To identify the biaxial strain in the (001) plane giving a density of 4.26 g/cm³ (tolerance 0.01 g/cm³) for Si4Ge5Sn (I-4m2), we performed PET-OMAD-S calculations in UPET 0.3.1 at several settings. Runs are available at -1.5, 0, +1.5 and +3 % and at no other settings.

The initial setting of 0 % results in 4.38 g/cm³.
Because stretching a crystal usually lowers its density, a result that is too high points towards +3 %. The calculation at that setting gives 4.26 g/cm³.
With the target of 4.26 g/cm³ now matched within the tolerance, the search ends after two runs.